Step by step: setting the mean nearest-neighbour distance of MoS2 (R3m) with the biaxial strain in the (0001) plane

For MoS2 (R3m), we want to find the biaxial strain in the (0001) plane at which the mean nearest-neighbour distance comes to 2.380 Å, within 0.001 Å. We answer this with calculations using PBE+D3(BJ) in VASP 6.6.1. The settings available to us are limited to -3, -2, -1 and 0 %, so the search has to stay within these values.

Our first calculation is at -2 %, and the result is 2.386 Å.

Let us use what we know from physics. The current value is too high, and stretching a crystal usually moves its atoms apart. That points us toward -3 %, and the calculation gives 2.380 Å. That result lies within the tolerance, and we can stop here. The search took two runs.